At which share of Hf replaced by Ti does Hf4ZnAu (C2/m) reach a lattice parameter a of 11.5859 Å, within 0.0030 Å? I worked this out with PET-OMat-S calculations in UPET. Keep in mind that the calculations can only be done at 0, 25, 50, 75 and 100 %.

At 0 %, the first result was 11.9492 Å.

After the first result came back too high at an end of the range, the search could only go one way. 50 % was next in line and returned 11.6339 Å.

The step was in the right direction but too short, so the next run was at 75 %, giving 11.5920 Å.

That went the right way but not far enough, so I went further, to 100 %. It gave 11.5855 Å.

This lands close enough to the target of 11.5859 Å, and the search ended after four runs.

For exactly 11.5859 Å, interpolating between the runs suggests roughly 98.5 %.